The question is at which strain along [1-100] under uniaxial stress the band gap of GeC (R-3m) reaches 1.33 eV, within 0.01 eV. It is answered by calculations with GFN1-xTB in tblite. At settings other than 0, +1, +2 and +3 %, no runs could be done.

A first run is made at +2 %. It gives 1.17 eV. This value is too low. Since a single run does not indicate in which direction to proceed, a second run is made at +3 %. It gives 1.07 eV.

A linear estimate from the last two results places the target near +0.4 %. The run is made at 0 %, the closest available setting, and yields 1.33 eV. With this value the tolerance is met, and the search is complete.